Looking for the right effective hole mass among crystals of two elements

In this exercise, we search 14 crystals of two elements for one with an effective hole mass of 0.6 mₑ, to within 0.1 mₑ. Each candidate is calculated separately with PBEsol in GPAW 26.7.0. Earlier calculations give the band gap of each candidate, listed in the table below.

```
candidate	band gap (eV)
Si3Ge2 (Cm)	0.406
CdSe (wurtzite)	0.541
TiO2 (rutile)	1.857
Nb2O5 (C2/c)	2.570
Ru2Si3 (P-4c2)	0.360
RuSe2 (Pnnm)	0.608
PbTe (P6_3/mmc)	0.981
MgS2 (Pa-3)	2.302
Sr3As2 (P-3m1)	0.557
Si5Ge (Pmma)	0.444
CsSi (I4_1/acd)	1.087
Si5Sn3 (P-43m)	0.433
NaBr (rock salt)	4.076
CdF2 (fluorite)	2.924
```

To choose the next candidate, we use a trend seen in earlier results for crystals of two elements: those with a larger band gap mostly have a larger effective hole mass.

Starting with MgS2, we get an effective hole mass of 0.8 mₑ. That is too high, so the next candidate should have a smaller band gap: TiO2, with 1.857 eV. It gives 2.8 mₑ. Unexpectedly, TiO2 lands further from the target than before. The band gap alone does not decide the result. We keep searching. We need a lower result, which points to a smaller band gap. Si3Ge2, with 0.406 eV, gives 0.2 mₑ. A straight line through the last two results puts the target at a band gap of about 0.629 eV. Of the remaining candidates, RuSe2 (0.608 eV) comes nearest, and it gives 0.7 mₑ. That is close enough to the target of 0.6 mₑ, so the search ends with this crystal after four runs.